Search over pressure for Ge2Se6C (C222). Target lattice parameter b: 12.12 Å within 0.02 Å. Each run is a PBE calculation in the unnamed plane-wave code. The choice is limited to 0, 1.5, 3 and 4.5 GPa. Runs at other settings are not possible.

First setting 0 GPa. The value comes out as 12.34 Å. The result is too high. From physics, pressure usually shortens the lattice parameters. That points to 3 GPa as the next setting. 3 GPa gives 12.12 Å. This lies within the tolerance. The search ends.